Among 14 crystals of three elements, we seek one whose band gap is 0.68 eV, to within 0.08 eV. Each candidate is calculated in turn with BLYP, using VASP 6.6.1. It should be mentioned that the crystal structures had been relaxed with HSE06 before these values were calculated.

The known values of the mean atomic mass for the candidates are given in the following table.

```
candidate         mean atomic mass (u)
ZnGeO3 (R-3)                        37
Ge2Bi2Se5 (Cm)                     106
Ge2Bi2S5 (Cm)                       80
BaMg2As2 (P-3m1)                    67
Ba4CdO5 (I4/m)                      74
Ba4CaO5 (I4/m)                      67
Ba4MgO5 (I4/m)                      65
ZnGeSe3 (R-3)                       75
GaAlSb2 (I-42d)                     85
ScAgO2 (R-3m)                       46
ZnGeS3 (R-3)                        47
HfTi3O8 (Immm)                      38
Ba4PbO5 (I4/m)                      84
CuScO2 (R-3m)                       35
```

Since earlier results for crystals of three elements show that a higher mean atomic mass mostly accompanies a smaller band gap, we let the mean atomic mass guide the choice.

We begin with Ba4CdO5, for which the calculation gives 2.25 eV. Since the value is too high, the next candidate should have a higher mean atomic mass. We choose Ge2Bi2Se5 (106 u), which gives 0.41 eV. This is too low, so a crystal with a lower mean atomic mass is taken next: Ba4PbO5, with a mean atomic mass of 84 u. It gives 2.33 eV. Too high a value calls for a higher mean atomic mass. The next candidate is GaAlSb2, at 85 u, and it yields 0.64 eV. The result matches the target of 0.68 eV within the tolerance, so this is the crystal we were looking for.